Target: net spin moment per atom of Fe (bcc) equal to 2.52 μB (tolerance 0.01 μB). Varied: thickness of a film with (110) faces. Method: PBE, FLEUR. The calculations use structures previously relaxed with PBEsol. Runs exist for 5.9, 7.9, 9.9 and 11.9 Å only. Other settings are not covered.

A first calculation at 11.9 Å gives 2.26 μB. 9.9 Å is run second. The first run used an extreme setting and gave too low a value, which leaves only settings on one side. The value for 9.9 Å is 2.28 μB. The previous step was too small. Going further, to 5.9 Å, gives 2.52 μB. That lies within the tolerance, so no further runs are made.